### Locating a prescribed ionisation energy within a set of films that contain strontium

The question is which of 11 films that contain strontium has an ionisation energy of 6.8 eV, to within 0.1 eV. Candidates are calculated one after the other with r2SCAN in the unnamed code.

For each candidate, earlier calculations provide the band gap. They are summarised below.

| candidate | crystal structure | film | band gap (eV) |
|---|---|---|---|
| Sr2MgB2O6(100) | C2/m | 11.8 Å | 3.9 |
| Sr2NF(001) | Fd-3m | 7.9 Å | 1.1 |
| Sr2GaSbO6(100) | I4/m | 5.5 Å | 2.5 |
| SrCaCu2P2(11-20) | P-3m1 | 4.0 Å | 1.1 |
| SrHfO3(001) | Pnma | 5.7 Å | 3.7 |
| SrZnO2(010) | Pnma | 5.0 Å | 1.5 |
| Sr2ZnCu2S2O2(100) | I4/mmm | 4.0 Å | 0.4 |
| SrF2(110) | fluorite | 10.2 Å | 6.3 |
| Sr2Fe2Se2OF2(100) | I4/mmm | 4.0 Å | 0.3 |
| SrCdSnH2(11-20) | P3m1 | 14.2 Å | 0.5 |
| SrCaTe2(110) | P4/mmm | 16.2 Å | 2.2 |

The choice among candidates rests on a trend seen earlier for films that contain strontium. There, a higher ionisation energy mostly accompanies a larger band gap.

The first candidate is Sr2MgB2O6(100). Its ionisation energy comes out as 4.6 eV.

The result is below the target. Moving to a larger band gap leads to SrF2(110), whose band gap is 6.3 eV. The calculation gives 6.8 eV.

This crystal meets the target of 6.8 eV within the tolerance. Two runs were needed in total.